At which pressure does the lattice parameter c of VNi3 (I4/mmm) come to 7.055 Å, within 0.003 Å? Calculations with PBEsol, carried out in VASP 6.6.1, are used to answer this. Calculations can be carried out only at the following settings: 0, 1.5, 3, 4.5 and 6 GPa.

Starting at 0 GPa, the calculation gives 7.110 Å. It is known that pressure usually shortens the lattice parameters. As the value so far is too high, the next setting lies on the side this indicates, and the run at 3 GPa gives 7.081 Å.

Taking the last two runs and assuming a straight line, the target is expected near 5.7 GPa. The nearest possible setting is 6 GPa, and it gives 7.054 Å. This lies within the tolerance of the target value, and no further runs are needed.